This search covers 12 crystals that contain copper. The goal is a maximum zone-centre phonon frequency without LO shift of 294.9 cm⁻¹, within 9.0 cm⁻¹. Candidates are calculated one at a time with PET-OMat-S in UPET 0.3.1. For all candidates, the mean atomic mass is known in advance. It is listed below.

```
candidate      structure  mean atomic mass (u)
CuAgAuSn            Pmmm                121.77
MnCuB8              C2/m                 20.50
SrNiCuAs2          I-4m2                 71.94
Al3Ni3CuPt          P4mm                 64.46
Mg2AlCuTe4         I-42m                 81.19
CuSbTe2             R-3m                110.13
Al6CoCu            P-6m2                 35.55
TiNiCuW            F-43m                 88.49
InCuTe2            P-4m2                108.39
TiAlCu2             P4mm                 50.49
Al4Ni3Cu2Ir         P3m1                 60.33
CuO          zinc blende                 39.77
```

Earlier results for crystals that contain copper show a trend. Those with a higher mean atomic mass mostly have a lower maximum zone-centre phonon frequency without LO shift. We use this to choose the next candidate.

We start with CuO. The result is 327.0 cm⁻¹.

The last result is too high. We therefore try TiAlCu2, whose mean atomic mass of 50.49 u is higher. This gives 296.0 cm⁻¹.

The value agrees with 294.9 cm⁻¹ within the tolerance. So this crystal is the one we wanted.